Finding the biaxial strain in the (0001) plane that gives MoTe2 (P6_3/mmc) a chosen density

Using VASP 6.6.1 with BEEF-vdW, runs at several values of the biaxial strain in the (0001) plane are made until the density of MoTe2 (P6_3/mmc) is within 0.02 g/cm³ of 7.33 g/cm³. Runs are available only at the following settings: -3, -2, -1 and 0 %.

Starting at -2 %, the calculation gives 7.45 g/cm³. The value so far is too high. Since stretching a crystal usually lowers its density, the next setting to try is -1 %, and it gives 7.34 g/cm³. That is within the tolerance, so the search ends here.